The search covers 12 films that contain scandium. Sought: a surface energy of 2.04 J/m² within 0.08 J/m², calculated with PET-OMat-S in UPET, one candidate per run. Candidates and their mean nearest-neighbour distance from prior calculations:

| candidate | crystal structure | film | mean nearest-neighbour distance (Å) |
|---|---|---|---|
| ScTlS2(11-20) | P6_3/mmc | 9.3 Å | 2.6416 |
| Sc2GeTe3Se(010) | Imm2 | 5.9 Å | 2.7187 |
| Sc3GaN4(100) | I4/mmm | 9.0 Å | 2.1609 |
| ScWO4(010) | Cmmm | 10.4 Å | 2.0064 |
| YSc(11-20) | WC type | 10.3 Å | 3.2843 |
| ScCuSe2(110) | I-42d | 4.0 Å | 2.4519 |
| ScB2(11-20) | P6/mmm | 7.8 Å | 1.9659 |
| Sc2V(11-20) | P-6m2 | 9.4 Å | 2.7824 |
| ScInN2(010) | C2/m | 8.1 Å | 2.1845 |
| Sc3CoC4(010) | Immm | 6.4 Å | 1.8135 |
| YScO3(100) | Pnma | 8.6 Å | 2.0831 |
| ScAlN2(11-20) | P3m1 | 10.0 Å | 1.9131 |

For films that contain scandium, mean nearest-neighbour distance and surface energy have mostly moved in opposite directions in earlier results: a larger mean nearest-neighbour distance, a lower surface energy. Candidates are picked accordingly.

1. Starting with Sc2GeTe3Se(010), the surface energy comes out as 0.15 J/m².
2. A smaller mean nearest-neighbour distance should raise the result. Candidate Sc3CoC4(010) (1.8135 Å) gives 2.11 J/m².

This crystal is the one sought. Search complete.